Among 15 crystals of three elements, one is wanted with a maximum zone-centre phonon frequency without LO shift of 640.65 cm⁻¹, give or take 30.00 cm⁻¹. The maximum zone-centre phonon frequency without LO shift comes from r2SCAN calculations in the unnamed plane-wave code, run for one candidate at a time.

For every candidate, the mean atomic mass is known in advance. Here it is:

```json
[
  {"candidate": "Zn2GeO3", "structure": "P6_3mc", "mean atomic mass (u)": 42},
  {"candidate": "Ca2In2O5", "structure": "I4/mmm", "mean atomic mass (u)": 43},
  {"candidate": "Zr2N2O", "structure": "I4/mmm", "mean atomic mass (u)": 45},
  {"candidate": "TiNbC2", "structure": "I4_1/amd", "mean atomic mass (u)": 41},
  {"candidate": "ZnCdTe2", "structure": "P3m1", "mean atomic mass (u)": 108},
  {"candidate": "CoRuMo2", "structure": "P4/mmm", "mean atomic mass (u)": 88},
  {"candidate": "BaBe3O4", "structure": "P-62c", "mean atomic mass (u)": 29},
  {"candidate": "TiAlPt2", "structure": "P4/mmm", "mean atomic mass (u)": 116},
  {"candidate": "YAg2P2", "structure": "I4/mmm", "mean atomic mass (u)": 73},
  {"candidate": "Y2Si2O7", "structure": "C2/m", "mean atomic mass (u)": 31},
  {"candidate": "BaZrN2", "structure": "P4/nmm", "mean atomic mass (u)": 64},
  {"candidate": "Au2PbP2", "structure": "Cmcm", "mean atomic mass (u)": 133},
  {"candidate": "Zn2CdO3", "structure": "P3m1", "mean atomic mass (u)": 49},
  {"candidate": "RuMoGe", "structure": "P-6m2", "mean atomic mass (u)": 90},
  {"candidate": "TaGeC2", "structure": "R3m", "mean atomic mass (u)": 69}
]
```

In earlier results for crystals of three elements, the ones with a higher mean atomic mass mostly had a lower maximum zone-centre phonon frequency without LO shift. This serves as a guide for the search. A first calculation for Zr2N2O yields a maximum zone-centre phonon frequency without LO shift of 752.79 cm⁻¹. To bring the value down, a crystal with a higher mean atomic mass is needed. BaZrN2, with a mean atomic mass of 64 u, gives 713.24 cm⁻¹. Too high. Moving to a higher mean atomic mass, the next choice is YAg2P2 (73 u), which yields 282.46 cm⁻¹. A linear estimate from the last two results points to a mean atomic mass of about 66 u. TaGeC2, at 69 u, is the nearest of those left, and its result is 635.32 cm⁻¹. The result falls within the tolerance, so this crystal is the answer and no more candidates need checking.